Which of these 11 crystals of space group Cm has a minimum direct gap of 3.821 eV, give or take 0.090 eV? We go through them one by one, computing the minimum direct gap with PBEsol in VASP.

We already know the mean atomic mass of all the candidates:

| candidate | mean atomic mass (u) |
|---|---|
| WMo2TeO12 | 43 |
| AlGaInP3 | 51 |
| Zn6Al3GaO12 | 33 |
| Al4Ga2Sb5As | 78 |
| Pb2Bi2Te5 | 163 |
| Ga2InP3 | 58 |
| Ga4SbP3 | 62 |
| Al3Ga2As2P3 | 46 |
| Y2Al3GaN6 | 34 |
| Al4GaBN6 | 23 |
| ZrHfPb2Se6 | 116 |

Among earlier results for crystals of space group Cm, those with a higher mean atomic mass mostly have a smaller minimum direct gap, so that is what guides the choice here.

1. The first candidate is Ga2InP3, with a minimum direct gap of 1.054 eV.
2. The value is too low. The next choice is therefore Al4GaBN6, which has a lower mean atomic mass of 23 u, and its result is 3.840 eV.

This is the one we wanted, and the search ends after two runs.